Which strain along [0001] under uniaxial stress yields the wanted uniaxial stress for Zn (hcp)

Runs with PBE+D3(BJ) in CP2K search for the strain along [0001] under uniaxial stress that brings the uniaxial stress of Zn (hcp) to 2.242 GPa, within 0.300 GPa. The available settings are -2, -1, +1 and +2 %, and nothing in between can be run.

The first run, at −1 %, gives −1.282 GPa. The value so far is too low. Since more stretching needs more tensile stress, the next setting is +1 %. It gives 1.602 GPa. The last step went the right way but not far enough. Next comes +2 %, further on. It gives 2.915 GPa. No setting hits the target. +1 % and +2 % are neighbours, and 2.242 GPa lies between their results, but neither result is within the tolerance. Closest is +1 %, with 1.602 GPa. A straight line between the two reaches 2.242 GPa at about +1.5 %.